### Identifying one of the crystals of space group Cmmm with a specified formation energy

Of 10 crystals of space group Cmmm, the one whose formation energy equals −0.6860 eV/atom to within 0.0800 eV/atom is to be identified. Calculations are done singly, with PBEsol using Quantum ESPRESSO 7.5. From previous calculations, the following values of the mean nearest-neighbour distance are known for the candidates.

```
candidate    mean nearest-neighbour distance (Å)
HfTiN                                      2.119
SrZnH2F2                                   2.061
Ge3SnS4                                    2.684
CrNF                                       1.904
NiSi                                       2.427
Al6CuPt3Ir2                                2.621
ZrTi2Pb3O9                                 2.088
Al4NiPt2Rh                                 2.546
Ta2O5                                      1.936
MnCrO4                                     1.875
```

Earlier results for crystals of space group Cmmm show that those with a larger mean nearest-neighbour distance mostly have a higher formation energy. This trend guides the choice of candidates here. For SrZnH2F2, the first candidate, the calculation gave −1.5235 eV/atom. The value lies below the target. The next calculation was for NiSi, which has a larger mean nearest-neighbour distance (2.427 Å), and the result was −0.3642 eV/atom. As the value is too high, the search moved to a smaller mean nearest-neighbour distance, choosing HfTiN (2.119 Å). The calculation gave −1.4333 eV/atom. The search ends here without a match. On the results so far and the rule that guided the search, the wanted crystal should have a mean nearest-neighbour distance between 2.119 Å and 2.427 Å, yet none of the untried candidates falls in that range. The closest result was that of NiSi, at −0.3642 eV/atom.